The biaxial strain in the (001) plane is to be found at which CoCu3Au2 (P2/m) has a density of 12.824 g/cm³, within 0.010 g/cm³. Calculations are done with PET-OMat-S in UPET 0.3.1. The available settings are limited to -0.5, 0, +0.5 and +1 %.

The first run is made at 0 %. Result: 12.889 g/cm³.

So far the result is too high. It is known that stretching a crystal usually lowers its density. The next setting was therefore +0.5 %, which gave 12.819 g/cm³. This is within the tolerance of the target, and the search ends.